From 10 crystals of four elements, a crystal with a minimum direct gap of 5.86 eV, within 0.10 eV, is to be found. Candidates are calculated singly with r2SCAN0 in VASP. The calculations were based on structures previously relaxed with HSE06. The mean atomic mass, already known for each candidate, is listed below.

```
candidate          mean atomic mass (u)
LuYAl2O6 (P4/mmm)                  41.4
Zn3Hg2Se4S (R3m)                   94.5
AlGaCu2Se4 (I-4)                   67.5
BaSrSnO4 (Cmc2_1)                  58.2
BaCaSnO4 (Cmc2_1)                  51.4
ZnAg2SnS4 (I-42m)                  66.0
InB4Sb4P (I-4)                     67.6
Al4HgAs4Se (R3m)                   68.7
Cu2ZnSnS4 (I-4)                    54.9
Zn3Cd2Se4S (R3m)                   76.9
```

Among crystals of four elements, a higher mean atomic mass has mostly been found together with a smaller minimum direct gap in earlier calculations, and the search is guided accordingly. A minimum direct gap of 2.35 eV is obtained for Cu2ZnSnS4, the first candidate. The result is too low. LuYAl2O6, whose mean atomic mass is lower at 41.4 u, follows and gives 5.92 eV. The crystal sought is thus identified after two runs.